## Screening of crystals of space group P-4m2 that contain germanium for a target longitudinal speed of sound

This record covers a search among 9 crystals of space group P-4m2 that contain germanium for a longitudinal speed of sound of 6.55 km/s within 0.10 km/s. The longitudinal speed of sound of each candidate was calculated individually, using MACE-MPA-0 in MACE 0.3.16.

From earlier calculations, the mean nearest-neighbour distance was available for every candidate:

| candidate | mean nearest-neighbour distance (Å) |
|---|---|
| Hf4Si2GeSnO16 | 1.8097 |
| SiGeSn2 | 2.6141 |
| NiPd2PtGe2 | 2.4591 |
| Si3Ge | 2.3834 |
| Ge2SnPb | 2.6879 |
| SiGe2Sn | 2.4881 |
| GePb2C | 2.4638 |
| Nb2Co2SiGe | 2.4682 |
| GeSn2C | 2.3571 |

The candidates were ordered using a trend found in earlier results for crystals of space group P-4m2 that contain germanium: those with a larger mean nearest-neighbour distance mostly had a lower longitudinal speed of sound.

Run one was done for GePb2C and gave 3.06 km/s. Since the value fell short of the target, GeSn2C was chosen for its smaller mean nearest-neighbour distance of 2.3571 Å. The result was 4.34 km/s. Too low. The next candidate, Hf4Si2GeSnO16, had a smaller mean nearest-neighbour distance (1.8097 Å) and gave 6.50 km/s. This crystal fulfilled the target, 6.55 km/s, and the search ended after three runs.